The target is an effective hole mass of 0.992 mₑ, with a tolerance of 0.050 mₑ, among 9 crystals of space group C2/m. Each candidate is calculated separately with mBJ in VASP. The crystal structures were relaxed with r2SCAN beforehand, and these calculations use those geometries. Here is the minimum direct gap of each candidate, taken from earlier calculations:

```
candidate	minimum direct gap (eV)
ScGa2In3N6	2.58
Y2Sc2AlN5	1.99
LaTaPb2O6	3.29
Zn2Pb3Te4Se	0.86
Y3Sc4N7	1.57
Y3Ga4N7	2.70
Sc2AlIn2N5	2.47
La2ScAlO6	4.34
Ge3PbO8	1.90
```

Earlier results for crystals of space group C2/m show that those with a larger minimum direct gap mostly have a larger effective hole mass. That guides the choice of the next candidate. The first candidate is La2ScAlO6, with an effective hole mass of 1.624 mₑ. Too high. The next candidate is LaTaPb2O6, whose minimum direct gap is smaller at 3.29 eV, and it gives 1.024 mₑ. That result is within the tolerance of the target, so this is the crystal the search was after.